At which share of Mg replaced by Ba does the mean nearest-neighbour distance of MgS (rock salt) reach 2.8123 Å, within 0.0300 Å? This is determined by calculations with PBEsol in VASP 6.6.1. Runs are possible only at the following settings: 0, 25, 50, 75 and 100 %.

Run 1, at 50 %: 2.9524 Å. The value is above the target. A second run at 0 % is made to find the direction and gives 2.5888 Å.

The linear estimate is about 31 %. Nearest setting: 25 %. Result: 2.8105 Å. This meets the target of 2.8123 Å within the tolerance. No further runs were made.